Matching a wanted band gap within crystals of space group C2/m

The target is a band gap of 2.17 eV, within 0.10 eV, and the candidates are 11 crystals of space group C2/m. Calculations with r2SCAN in GPAW are run for one candidate after another. The calculations start from structures that were relaxed earlier with PBEsol. The following table gives the mean atomic mass of every candidate, which is known in advance.

| candidate | mean atomic mass (u) |
|---|---|
| GaInO3 | 46.5 |
| AlPb | 117.1 |
| ScGaCu2O4 | 38.2 |
| LiGaSiO4 | 24.1 |
| ScInCu2O4 | 43.9 |
| ZrHfCo4Si4 | 61.8 |
| ZrTiO4 | 33.8 |
| Ge3PbTe2Se2 | 104.8 |
| ScAlCu2O4 | 32.9 |
| Ti2SiGe | 49.1 |
| PdBi2 | 174.8 |

Previous results for crystals of space group C2/m point to a common trend, in which candidates with a higher mean atomic mass mostly have a smaller band gap. This trend is used to pick the next candidate.

1. The first candidate is Ti2SiGe, with a calculated band gap of 0.00 eV.
2. Since the value is too low, a candidate with a lower mean atomic mass is chosen next. This is LiGaSiO4, whose mean atomic mass is 24.1 u, and its result is 4.30 eV.
3. From the last two points, a straight line predicts a mean atomic mass of roughly 36.5 u. The nearest remaining crystal is ScGaCu2O4, with 38.2 u. It yields 1.63 eV.
4. By a straight line through the two latest results, the target lies near a mean atomic mass of 35.3 u. So next is ZrTiO4, at 33.8 u: 3.19 eV.

With the results at hand and the rule that steered the search, a suitable crystal would have a mean atomic mass somewhere between 33.8 u and 38.2 u. Among the candidates not yet tried, none lies in that range, and the search is closed after four runs. For reference, the closest value found was 1.63 eV, obtained for ScGaCu2O4.